The task is to find the biaxial strain in the (001) plane at which TiAlPt2 (P4/mmm) has a density of states near the Fermi level of 0.67 states/eV per atom, to within 0.01 states/eV per atom. The calculations use r2SCAN in the unnamed plane-wave code. The calculations can be set up for the following settings and no others: -3, -2, -1 and 0 %.

Starting at −1 % gives 0.60 states/eV per atom.

The result falls short of the target. A second run at 0 % is needed to see the trend, and it yields 0.67 states/eV per atom. The result lies within the tolerance, and the target of 0.67 states/eV per atom is met after two runs.